Among 9 crystals of space group Pmm2, we search for a Young's modulus of 304.8 GPa, with a tolerance of 2.0 GPa. The Young's modulus is calculated for one candidate after another, with GFN1-xTB in tblite 0.8.0. Below is the mean nearest-neighbour distance of each candidate. These numbers are from earlier calculations.

```
candidate    mean nearest-neighbour distance (Å)
In4As3P                                     2.61
Al3Ga3AsP5                                  2.41
Ge5Sn7                                      2.63
Al5InP6                                     2.41
TaWMo2Se8                                   2.54
HfTi3C2N2                                   2.10
Si5Ge6Sn                                    2.46
Al3Ga3As2P4                                 2.41
Al8As7P                                     2.40
```

I used a trend from earlier results for crystals of space group Pmm2. In these, a larger mean nearest-neighbour distance mostly comes with a lower Young's modulus. The first candidate is Si5Ge6Sn. Its Young's modulus comes out as 93.2 GPa. Since the result is too low, we look for a smaller mean nearest-neighbour distance. HfTi3C2N2 has 2.10 Å. Its result is 305.3 GPa. That matches the target of 304.8 GPa within the tolerance. The search ends with this crystal.